# A target minimum direct gap among crystals of three elements

Among 11 crystals of three elements, we search for one whose minimum direct gap is 1.5 eV within 0.2 eV. The candidates are calculated one by one with PBE, using FLEUR. Structural relaxation was done beforehand with PBEsol. Each candidate's mean atomic mass is already available and is shown in the table.

| candidate | mean atomic mass (u) |
|---|---|
| NaTlO2 (R-3m) | 64.8 |
| SrCa2F6 (P-3m1) | 31.3 |
| Ba2PCl (R-3m) | 85.3 |
| AlInO3 (R3c) | 38.0 |
| Zr2HfO6 (P-3m1) | 50.8 |
| ZrSiO4 (F-43m) | 30.6 |
| In2Ge2O7 (Fd-3m) | 44.3 |
| ZnSnO2 (P2_1/m) | 54.0 |
| SiSn3C4 (P-43m) | 54.0 |
| ZrTiO4 (P-4m2) | 33.8 |
| NaPbI3 (cubic perovskite) | 122.2 |

In crystals of three elements, as earlier results show, the minimum direct gap mostly decreases as the mean atomic mass becomes higher. This served as our guide in the search.

The search begins with Zr2HfO6. Its minimum direct gap is 3.8 eV.

To bring the value down, we take Ba2PCl, which has a higher mean atomic mass (85.3 u). This gives 1.1 eV.

To bring the value up, we take ZnSnO2, which has a lower mean atomic mass (54.0 u). This gives 1.5 eV.

That matches the target of 1.5 eV, and the search stops after three runs.